For AlAs (wurtzite), we looked for the thickness of a film with (10-10) faces at which the band gap was 2.73 eV, give or take 0.04 eV. We ran GLLB-SC in GPAW 26.7.0 at one setting after another. All structures had been relaxed with PBE before we ran the calculations described here. We could only run calculations at 3.5, 7, 10.5 and 14 Å, so we limited the search to these settings.

The first run, at 3.5 Å, gave 4.21 eV.
We had started at one end of the range, and the result there was already too high. Because no setting lay further out on that side, the search could only continue in the other direction. The next run used 7 Å and returned 2.90 eV.
Still short of the target, we kept going in the same direction to 10.5 Å. The result was 2.82 eV.
The value moved toward the target but did not reach it. We went further to 14 Å, which gave 2.71 eV.
This was within the tolerance, so the search stopped here.

The runs described so far are gathered in the following table, in the order in which they were done.

```
thickness (Å)  band gap (eV)
3.5                     4.21
7                       2.90
10.5                    2.82
14                      2.71
```